For 10 films with (11-20) faces that contain arsenic, the ionisation energy is not yet known. The crystal that reaches 4.918 eV, within 0.040 eV, is located by calculating the candidates successively with RPBE in GPAW. Structural relaxation preceded these calculations and was carried out with PBEsol. The band gap of each candidate, known from earlier calculations, is listed in the table below.

| candidate | crystal structure | film | band gap (eV) |
|---|---|---|---|
| Al2Ga4SbAsP4(11-20) | – | 8 Å, As at the surface | 1.0 |
| AlAs(11-20) | wurtzite | 8.0 Å | 1.8 |
| GaInAsN(11-20) | P3m1 | 7.2 Å | 0.3 |
| In2SbAs(11-20) | P3m1 | 6.7 Å | 0.8 |
| In3AsP2(11-20) | P3m1 | 8.4 Å | 1.2 |
| K4ZnAs2(11-20) | R-3m | 14.2 Å | 0.5 |
| Mg2AsCl(11-20) | R3m | 8.7 Å | 1.0 |
| B2SbAs(11-20) | R3m | 7.1 Å | 0.4 |
| AlGa2AsP2(11-20) | P3m1 | 9.8 Å | 0.9 |
| Cu2AsBr(11-20) | P3m1 | 5.3 Å | 0.4 |

The selection is guided by a trend found earlier for films with (11-20) faces that contain arsenic: those with a larger band gap tend to have a higher ionisation energy. The first candidate is Cu2AsBr(11-20), for which the ionisation energy comes out as 4.233 eV. Since the value is too low, In2SbAs(11-20) is calculated next, its band gap (0.8 eV) being larger. The result is 4.890 eV. The search thus ends with this crystal, whose value matches the target of 4.918 eV within the tolerance.